**Screening of point defects in crystals that contain tellurium for a chosen substitution energy**

One at a time, 8 point defects in crystals that contain tellurium are calculated with LDA in the unnamed code until one gives a substitution energy of 0.39 eV within 0.06 eV. As a starting point, the table below gives the change in volume per atom of each candidate from earlier calculations.

| candidate | crystal structure | defect | change in volume (%) |
|---|---|---|---|
| Mg5CdTe6 | C2 | Al-doped, cell of 36 atoms | -0.34 |
| CdPbTe2 | R-3m | Fe-doped, cell of 28 atoms | -3.36 |
| Mg3Cd5Te6Se2 | R3m | As-doped, cell of 48 atoms | -1.16 |
| ZnCdTeSe | R3m | Ga-doped, cell of 28 atoms | 1.33 |
| TaAu3Te2S2 | Cmm2 | Nb-doped, −0.8% biaxial strain in the (010) plane, cell of 32 atoms | -0.09 |
| MgSnTeS | R3m | As-doped, cell of 52 atoms | 0.01 |
| Cr5Te8 | C2/m | Ti-doped, cell of 26 atoms | 0.59 |
| AlAgTe2 | I-42d | In-doped, cell of 40 atoms | 0.96 |

Earlier results for point defects in crystals that contain tellurium indicate that those with a larger change in volume per atom mostly have a lower substitution energy, which is used to guide the search.

The calculation for Al-doped Mg5CdTe6 comes first and returns 1.31 eV. A larger change in volume per atom is needed, and In-doped AlAgTe2 (0.96 %) is calculated next, returning 0.40 eV. This identifies the crystal sought, which concludes the search.